**Finding a wanted maximum zone-centre phonon frequency without LO shift among crystals of space group F-43m**

The task is to find which of 11 crystals of space group F-43m has a maximum zone-centre phonon frequency without LO shift of 448.19 cm⁻¹, within 20.00 cm⁻¹. The maximum zone-centre phonon frequency without LO shift is calculated for one candidate at a time, with LDA in VASP 6.6.1.

Earlier calculations supply the volume per atom. The table gives it for every candidate.

| candidate | volume per atom (Å³) |
|---|---|
| FeCoRuSi | 11.35 |
| NbNiWMo | 14.60 |
| MgZrInIr | 17.25 |
| MgZrAlIr | 16.04 |
| Zn4SO7 | 11.20 |
| CaMgFeH6 | 7.88 |
| Zn4SeO7 | 12.04 |
| MgZrTlIr | 17.61 |
| TaMnAlIr | 13.65 |
| MnCoAgSn | 14.50 |
| Li2AlPd | 13.34 |

Earlier results cover crystals of space group F-43m. In them, a lower maximum zone-centre phonon frequency without LO shift usually accompanies a larger volume per atom. That trend guides which candidate comes next. The first candidate is Zn4SO7. Its maximum zone-centre phonon frequency without LO shift comes out at 717.37 cm⁻¹. That is too high. The next candidate has a larger volume per atom. It is Li2AlPd, with a volume per atom of 13.34 Å³. It gives 447.58 cm⁻¹. This is the crystal sought. The search is complete.